The biaxial strain in the (0001) plane at which the density of BaSnF6 (R-3) comes to 5.15 g/cm³, within 0.01 g/cm³, is sought. Calculations were performed with r2SCAN in VASP. No settings other than -0.75, 0, +0.75 and +1.5 % were considered in the calculations.

The search is started at 0 %, where 5.29 g/cm³ is obtained. The next run used +1.5 %, which gave 5.15 g/cm³. This setting was chosen on the side indicated by physics, since stretching a crystal usually lowers its density and the preceding value was too high. The deviation from the target is within the tolerance. The search was therefore closed.